### On the dependence of the mean nearest-neighbour distance of Zr2TeSe2S (single layer) on biaxial strain in its plane

Calculations with PBEsol, run in VASP, are used to locate the biaxial strain in its plane at which the mean nearest-neighbour distance of Zr2TeSe2S (single layer) comes to 2.646 Å, with a tolerance of 0.001 Å. Calculations are available at -1, 0, +1 and +2 % and at no other settings.

We begin at 0 %, where the calculation yields 2.640 Å.

With the current result too low, the next step follows from the fact that stretching a crystal usually moves its atoms apart. That step is +1 %, and its value is 2.646 Å. That is close enough to the target of 2.646 Å, so no further run is needed.